# The defect formation energy of tungsten vacancies in crystals that contain molybdenum: locating a crystal with a wanted value

The task is to find which of 9 tungsten vacancies in crystals that contain molybdenum has a defect formation energy of 2.682 eV, within 0.100 eV. For this, the defect formation energy of one candidate after another is calculated with SevenNet-0, using SevenNet.

From earlier calculations, the maximum shift of a host atom is already available for every candidate. These values are shown below.

| candidate | crystal structure | defect | max. shift of a host atom (Å) |
|---|---|---|---|
| WMo | Cmmm | W vacancy, cell of 31 atoms | 0.06 |
| W5Mo2C7 | Cm | W vacancy (site 4 of 5), cell of 41 atoms | 0.14 |
| Al2WMo5 | P-4m2 | W vacancy, cell of 31 atoms | 0.08 |
| WMo3N4 | P-3m1 | W vacancy, cell of 31 atoms | 0.12 |
| W6MoN7 | Cm | W vacancy (site 3 of 6), cell of 41 atoms | 0.14 |
| WMo2C3 | P-6m2 | W vacancy, cell of 23 atoms | 0.07 |
| WMoN2 | P6_3/mmc | W vacancy, cell of 31 atoms | 0.18 |
| Ta2WMoN4 | P-6m2 | W vacancy, cell of 31 atoms | 0.20 |
| WMoS4 | – | W vacancy, sheet, cell of 35 atoms | 0.08 |

From earlier results it is known that, for tungsten vacancies in crystals that contain molybdenum, the defect formation energy is mostly lower when the maximum shift of a host atom is larger. This rule, which is limited to tungsten vacancies in crystals that contain molybdenum, is followed here.

The search is started with the W vacancy in WMoN2. Its defect formation energy comes out as 0.664 eV. This result is too low, so a crystal with a smaller maximum shift of a host atom is chosen next: the W vacancy in WMo3N4, whose maximum shift of a host atom is 0.12 Å. It gives 0.565 eV. For the W vacancy in WMo3N4, the result moved away from the target rather than towards it. It can be seen that maximum shift of a host atom is not the only thing that matters. The search is therefore carried on. A smaller maximum shift of a host atom should bring the value up, so the W vacancy in WMo is chosen, with 0.06 Å. Its result is 2.739 eV. This crystal is therefore the one that was looked for, and the search is complete.